Objective: a formation energy of -0.8099 eV/atom ± 0.1000 eV/atom among 12 crystals of space group Amm2. Method: PBEsol in the unnamed plane-wave code, one candidate per run. For each candidate, the mean nearest-neighbour distance from earlier calculations is as follows.

\begin{tabular}{lr}
\hline
candidate & mean nearest-neighbour distance (Å) \\
\hline
SrTi2PbO6 & 2.015 \\
FeNiB2 & 1.950 \\
RbZr2FeO6 & 2.072 \\
TaWMoP3 & 2.459 \\
Zr3Ta2CN4 & 2.245 \\
MoPbO5 & 1.925 \\
Pd5PtSi3 & 2.444 \\
Cu2AgSn & 2.683 \\
In4AsP3 & 2.556 \\
Sn5PbSe2S4 & 2.859 \\
NbWO5 & 1.911 \\
MgHfTiO5 & 1.953 \\
\hline
\end{tabular}

Guiding rule, from earlier results for crystals of space group Amm2: the mean nearest-neighbour distance and the formation energy mostly rise together, so a larger mean nearest-neighbour distance points to a higher formation energy. The first candidate is Zr3Ta2CN4. Its formation energy comes out as -1.1776 eV/atom. Since the result is below target, TaWMoP3 is chosen for its larger mean nearest-neighbour distance of 2.459 Å. It gives -0.7588 eV/atom. The search ends here with this crystal. Total: two runs.